This search looked among 8 crystals of space group P6_3/mmc that contain tellurium for one with a density of states near the Fermi level of 0.52 states/eV per atom, within 0.01 states/eV per atom, calculating one candidate after another with PBEsol in GPAW 26.7.0. Values of the mean nearest-neighbour distance from earlier calculations are given below for all candidates.

| candidate | mean nearest-neighbour distance (Å) |
|---|---|
| BaTaTe3 | 2.98 |
| SrTaTe3 | 2.96 |
| ScTe | 2.87 |
| CsTaTe3 | 3.00 |
| NiTe | 2.58 |
| BaZrTe3 | 3.06 |
| TaPbTe3 | 2.93 |
| HgTe | 2.81 |

Earlier results for crystals of space group P6_3/mmc that contain tellurium showed that those with a larger mean nearest-neighbour distance mostly had a lower density of states near the Fermi level. This guided the choice of candidates.

The first candidate was NiTe, with a density of states near the Fermi level of 0.58 states/eV per atom. Since the value exceeded the target, HgTe, with its larger mean nearest-neighbour distance of 2.81 Å, was taken next, giving 0.52 states/eV per atom. The crystal sought had been found, after two runs.